### Finding a target maximum zone-centre phonon frequency without LO shift among crystals that contain lanthanum

Target: a maximum zone-centre phonon frequency without LO shift of 347.72 cm⁻¹, within 20.00 cm⁻¹, among 12 crystals that contain lanthanum. Calculations are MACE-MPA-0 in MACE, one candidate per run.

For each candidate I already have the mean atomic mass:

```
candidate       structure  mean atomic mass (u)
LaIr3Ge2           P6/mmm                143.47
LaTi2BiO6             R32                 53.96
La4MnFe3Si4         P-4m2                 74.20
Sr2LaTiO6           Fm-3m                 45.80
Ba2LaAg3O7           Pmmm                 65.32
La2LuAlO6              R3                 57.58
La4Zr3O12             R-3                 53.75
BaLa2ZrO6          P2_1/c                 60.24
LaPdSn       half-Heusler                121.35
LaB6                Pm-3m                 29.11
La3ScO6                Cm                 55.77
LaAl3O6              P3m1                 31.59
```

From what I have seen before for crystals that contain lanthanum, the maximum zone-centre phonon frequency without LO shift tends to fall as the mean atomic mass rises. I pick candidates on that basis.

Candidate 1 is LaB6. Result: 1246.47 cm⁻¹. The result is above the target, so I picked LaIr3Ge2, with a higher mean atomic mass of 143.47 u. Result: 230.17 cm⁻¹. The last two results point, along a straight line, to a mean atomic mass near 130.24 u. I ran LaPdSn, whose mean atomic mass is 121.35 u, and got 111.25 cm⁻¹. Against the rule of thumb, LaPdSn took the result further from the target, which shows the mean atomic mass is not all that matters. To bring the value up I chose La4MnFe3Si4, whose mean atomic mass of 74.20 u is lower. Its result is 339.11 cm⁻¹. Close enough to 347.72 cm⁻¹. This is the one.